How the biaxial strain in the (001) plane must be set to reach the wanted density in NbRu3 (Cu3Au type)

Which biaxial strain in the (001) plane gives NbRu3 (Cu3Au type) a density of 11.41 g/cm³, within 0.01 g/cm³? Runs with r2SCAN in the unnamed code settle this. The runs are restricted to -2.4, -1.6, -0.8 and 0 %, and no other settings are available.

Run 1 at 0 %: 11.34 g/cm³.

At present the value is too low. It is known that stretching a crystal usually lowers its density, so the search moves to -0.8 %. This gives 11.41 g/cm³. That is close enough to the target, so we stop here.